One candidate at a time, r2SCAN calculations in VASP give the density of 13 crystals of three elements, until one reaches 5.7 g/cm³ within 0.3 g/cm³.

Already known for every candidate is the mean atomic mass, listed here:

| candidate | structure | mean atomic mass (u) |
|---|---|---|
| Li2SiO3 | Cmc2_1 | 15.0 |
| CaIn2O4 | spinel | 47.7 |
| SbNO | Cc | 50.6 |
| TaAlRu2 | P4/mmm | 102.5 |
| Rb2PdCl4 | P4/mmm | 59.9 |
| Ba3Ge2Pb7 | C2/m | 167.3 |
| AlGaRh2 | P-3m1 | 75.6 |
| TaVC | P-3m1 | 81.3 |
| Hf3Ti4N7 | Immm | 58.9 |
| Zn3TeSe2 | P6_3mc | 80.3 |
| Cd2Hg5Te7 | R3m | 151.5 |
| CrWO6 | P2_1 | 41.5 |
| YTaS4 | C2/c | 66.3 |

Earlier results for crystals of three elements show that those with a higher mean atomic mass mostly have a higher density. The search uses this to choose the next candidate.

The first run, for AlGaRh2, yields a density of 9.4 g/cm³. The result is too high, so the next candidate has a lower mean atomic mass: Li2SiO3, with 15.0 u. It gives 2.6 g/cm³. Linear estimate from the last two results: a mean atomic mass of about 42.6 u. Nearest candidate left: CrWO6, with 41.5 u, giving 5.3 g/cm³. From the last two results, a linear estimate puts the target at about 45.4 u in mean atomic mass. Among those left, CaIn2O4 is nearest at 47.7 u, and its result is 5.5 g/cm³. The value meets the target 5.7 g/cm³ within the tolerance, so this crystal is the result of the search.